In this example we ask at which share of Al replaced by Ga the band gap of Al4InN5 (R-3m) reaches 0.66 eV, within 0.05 eV. We answer the question with calculations using AM05 in SIESTA 5.4.2. These calculations start from crystal structures that had been relaxed with PBEsol. The calculations can be carried out only at the following settings: 0, 37.5, 62.5, 75 and 100 %.

We begin at 0 % and obtain 2.79 eV. Since the first run sat at the edge of the available settings and its value was too high, the remaining settings all lie on one side. Of these, 62.5 % is tried next and gives 0.68 eV. The value agrees with the target of 0.66 eV within the tolerance, which concludes the search after two runs.